Here I looked for the pressure that gives HgO2 (Pa-3) a maximum zone-centre phonon frequency without LO shift of 858.5 cm⁻¹, allowing a deviation of 3.0 cm⁻¹. All runs used r2SCAN in the unnamed plane-wave code. Keep in mind that we can only run the calculations at 0, 5, 10 and 15 GPa, so the answer has to be one of those settings.

At 0 GPa, the starting point, the result is 810.3 cm⁻¹. Starting at an extreme setting has a useful consequence here: the value was too low, so every remaining candidate lies on the same side. The next run used 5 GPa and returned 834.9 cm⁻¹. A straight line through the last two runs reaches the target at about 9.8 GPa. The nearest setting available is 10 GPa, which gives 858.5 cm⁻¹. This result is within the tolerance, which ends the search.